The search covers 12 crystals of two elements. Target: a mean nearest-neighbour distance of 3.1782 Å, within 0.0400 Å. Each candidate is calculated in turn, with PBE+D3(BJ) in CP2K. The mean atomic mass of all candidates is already at hand:

```
candidate             mean atomic mass (u)
MgO (P4_2/mnm)                          20
InP (P4/nmm)                            73
CaSi2 (P6/mmm)                          32
CsH (rock salt)                         67
AgCl (CsCl type)                        72
Na2Se (antifluorite)                    42
InHg2 (I4/mmm)                         172
Ag2P (P6/mmm)                           82
InSb (P4/nmm)                          118
AgSe (zinc blende)                      93
ZnO (rock salt)                         41
InN (rock salt)                         64
```

Earlier results for crystals of two elements show a trend. Those with a higher mean atomic mass mostly have a larger mean nearest-neighbour distance. This guides the choice.

1. Candidate one is InP. Result: 2.6939 Å.
2. That is too low. The next candidate has a higher mean atomic mass: AgSe, at 93 u. It gives 2.5535 Å.
3. The result for AgSe moved away from the target. This goes against the rule of thumb. The mean atomic mass alone does not decide the outcome. To raise the result, InHg2 is tried, with a higher mean atomic mass of 172 u. It gives 3.1988 Å.

InHg2 gives 3.1988 Å. This meets the target, after three runs.